Finding the pressure at which Ca2ZrSnO6 (P4/mmm) reaches a target lattice parameter a

We want the pressure at which Ca2ZrSnO6 (P4/mmm) has a lattice parameter a of 4.0280 Å. A tolerance of 0.0040 Å is allowed. The runs use PET-MAD-S 1.6+D3(BJ) in UPET 0.3.1. The setting is limited to a fixed set. It can take 0, 2.5, 5, 7.5 and 10 GPa, and nothing in between.

We start at 0 GPa. The result is 4.0647 Å. We try 2.5 GPa next, because the value is too high and pressure usually shortens the lattice parameters. The run gives 4.0448 Å. A straight line through the last two runs reaches the target at about 4.6 GPa. The nearest available setting is 5 GPa. It gives 4.0262 Å. Close enough. The search stops after three runs.

The table sums up the runs. The rows follow the order of calculation.

```
pressure (GPa)   a (Å)
0               4.0647
2.5             4.0448
5               4.0262
```